We want a crystal with a volume per atom of 17.852 Å³, to within 0.300 Å³, from a list of 14 crystals that contain iron. The calculations, with PBE in Quantum ESPRESSO, go one candidate at a time.

The mean atomic mass needs no new calculation, since it is known for every candidate. Here it is.

| candidate | structure | mean atomic mass (u) |
|---|---|---|
| Ga2Fe3Co3C | P4mm | 55.1 |
| Fe3O4 | Fd-3m | 33.1 |
| ZnCrAlFe | P4mm | 50.1 |
| InFeO3 | cubic perovskite | 43.7 |
| Fe2Co6Ni6PdPt | I4mm | 69.9 |
| MnFe2Co | Pmmm | 56.4 |
| ScFeRh | Imma | 67.9 |
| Fe6TeSe5 | R32 | 71.5 |
| ZnFeNiAu | Pmm2 | 94.2 |
| SrFe2As2 | I4/mmm | 69.8 |
| FeNi2 | Cmcm | 57.7 |
| FeCo2 | I4/mmm | 57.9 |
| GaFe2NiN | P4/mmm | 50.8 |
| Fe3Co | P4/mmm | 56.6 |

Earlier results for crystals that contain iron show that those with a higher mean atomic mass mostly have a larger volume per atom as well. This trend guides the choice among the candidates.

For ZnCrAlFe, tried first, the volume per atom is 13.378 Å³. This is too low, so the next candidate should have a higher mean atomic mass: Fe6TeSe5, with 71.5 u. It gives 17.791 Å³. With this, the target of 17.852 Å³ is met within the tolerance, and the search among the crystals is over.